**Finding the biaxial strain in the (100) plane at which Al2In3As5 (Cm) attains a chosen volume per atom**

This section concerns the biaxial strain in the (100) plane needed for the volume per atom of Al2In3As5 (Cm) to reach 25.64 Å³, within a tolerance of 0.06 Å³. I ran MACE-MPA-0+D3(BJ) calculations in MACE 0.3.16 at successive settings. Calculations can be carried out only at the following settings: -1.5, 0, +1.5 and +3 %.

The first run, at 0 %, gave 26.03 Å³.

Given that stretching a crystal usually gives it more volume, and that the value so far was too high, the appropriate next setting was -1.5 %. At this setting I found 25.60 Å³. With this value inside the tolerance, I stopped the search after two runs in total.